Suppose we need the density of HfN (rock salt) to be 13.316 g/cm³, to within 0.050 g/cm³. At which share of N replaced by C does that happen? Calculations with LDA in GPAW 26.7.0 can tell us. Before you choose, check which settings are available. The calculations exist only for 0, 25, 50, 75 and 100 %.

At 25 %, the first run comes out at 14.032 g/cm³.

That is too high. With only one run, we do not yet know which way to go, so a second run is made at 0 %. It gives 14.326 g/cm³.

Using a straight line through the two latest results, the estimate is about 86 %. The closest setting we can use is 75 %, and it yields 13.449 g/cm³.

The direction was right, yet the step was too small. Going on to 100 % gives 13.180 g/cm³.

The search ends without a match. The target of 13.316 g/cm³ lies between the results for 75 % and 100 %, which are neighbouring settings, but neither result is within the tolerance. The closer one is 75 %, with 13.449 g/cm³. A straight line between the two results reaches the target at about 87 %.

Here is a summary of all the runs, arranged in the order in which they were performed.

```
share replaced (%)	density (g/cm³)
25	14.032
0	14.326
75	13.449
100	13.180
```